# TaNbTe2SeS (P3m1): pressure required for a given volume per atom

Task: find the pressure at which the volume per atom of TaNbTe2SeS (P3m1) reaches 22.22 Å³, within 0.10 Å³. Calculations use r2SCAN+D3(BJ) in VASP. Only 0, 2, 4 and 8 GPa are available as settings for the runs.

The first run, at 2 GPa, gives 22.98 Å³. Status: the value is too high. It is known that pressure lowers the volume per atom. Setting 4 GPa lies on the side this indicates, and its result is 22.24 Å³. That meets the target of 22.22 Å³ within the set tolerance, so no further runs are needed.